Finding the strain along [001] under uniaxial stress that gives Al3InAs4 (Cm) a target volume per atom

The question here is at which strain along [001] under uniaxial stress the volume per atom of Al3InAs4 (Cm) reaches 24.01 Å³, within 0.02 Å³. We answer it with PBEsol calculations in GPAW 26.7.0. Calculations are possible at -2, -1, 0, +1 and +2 %, and at no other settings.

At +1 %, the first calculation comes out at 24.23 Å³. Running −1 % next gives 24.00 Å³. This setting was chosen because the value was too high and stretching a crystal usually gives it more volume. This is within the tolerance of the target, so the search stops here. For exactly 24.01 Å³, interpolation between the runs gives a setting of roughly −0.91 %.